## Locating the share of Br replaced by Cl at which MgZnBr4 (single layer) attains a target ionisation energy

The aim is to find the share of Br replaced by Cl at which the ionisation energy of MgZnBr4 (single layer) reaches 7.72 eV, within 0.09 eV. This is determined by a series of PBEsol+D3(BJ) calculations in SIESTA 5.4.2. The crystal structures used in these calculations had previously been relaxed with PBEsol. Calculations are available only at the following settings: 0, 12.5, 75 and 100 %.

Starting at 12.5 %, one obtains 7.22 eV.

As the result falls short of the target and its dependence on the setting is not yet known, a second point is taken at 0 %, which gives 7.18 eV.

This step went in the wrong direction, so the search turns to 75 %, on the opposite side. The result is 7.53 eV.

The previous step went the right way without going far enough. A run at 100 %, beyond it, yields 7.98 eV.

The adjacent settings 75 % and 100 % enclose the target of 7.72 eV between their results, and no further setting lies between them. Neither result is within the tolerance. The closest result is that of 75 %, 7.53 eV, and a straight line between the two reaches the target near 86 %.

All runs of this study are tabulated below in the order of their execution.

| share replaced (%) | ionisation energy (eV) |
|---|---|
| 12.5 | 7.22 |
| 0 | 7.18 |
| 75 | 7.53 |
| 100 | 7.98 |